We have 10 crystals of space group I-4m2. We want one with a minimum direct gap of 0.950 eV, give or take 0.100 eV. Each candidate is calculated in turn with PBEsol in VASP.

We already know the mean atomic mass of every candidate. It is listed below:

| candidate | mean atomic mass (u) |
|---|---|
| Al5In2As7 | 63.5 |
| LuTaSi2O8 | 45.0 |
| Mg2Zn3O5 | 32.5 |
| Al5In2P7 | 41.5 |
| Y2AsPO8 | 34.3 |
| KLiHgTe2 | 100.4 |
| YTaGe2O8 | 45.3 |
| B3SbAs2 | 50.7 |
| Mg3Cd2O5 | 37.8 |
| Al5In2N7 | 33.0 |

Earlier results for crystals of space group I-4m2 show a trend. Those with a higher mean atomic mass mostly have a smaller minimum direct gap. We use this to guide the choice.

First candidate: YTaGe2O8, with a minimum direct gap of 3.733 eV. The result is too high. KLiHgTe2 has a higher mean atomic mass, namely 100.4 u. It comes out at 0.524 eV. Too low. The next choice is Al5In2As7, whose mean atomic mass is lower, at 63.5 u. Its result is 1.046 eV. That crystal meets the target of 0.950 eV. The search ends after three runs.